**A survey of crystals that contain iodine in search of a wanted mean nearest-neighbour distance**

Suppose we need a crystal with a mean nearest-neighbour distance of 3.2838 Å, within 0.0200 Å, from a set of 9 crystals that contain iodine. Calculations with rVV10 in the unnamed code are done for one candidate after another. The candidates and their known mean atomic mass are these:

| candidate | mean atomic mass (u) |
|---|---|
| SnI2 (R-3m) | 124 |
| PbI2 (R-3m) | 154 |
| GePbI2Br2 (P2/m) | 116 |
| FeI2 (C2/m) | 103 |
| GeI2 (R-3m) | 109 |
| YPbI2N (P-6m2) | 113 |
| GeSnI2Br2 (P2/m) | 101 |
| ZnSb2P2I2 (R3m) | 89 |
| Sr2CuI2Cl4 (I4/mmm) | 70 |

Earlier results help here. Among crystals that contain iodine, those whose mean atomic mass is higher mostly have a mean nearest-neighbour distance that is larger, and this guides the choice.

A first calculation for GeSnI2Br2 yields a mean nearest-neighbour distance of 2.9756 Å.

The value lies below the target, so the next candidate should have a higher mean atomic mass. We choose SnI2 (124 u) and obtain 3.2336 Å.

Being below the target, this points to a higher mean atomic mass, so we try PbI2 at 154 u. It yields 3.2788 Å.

The result agrees with 3.2838 Å within the tolerance, so this is the crystal that was sought.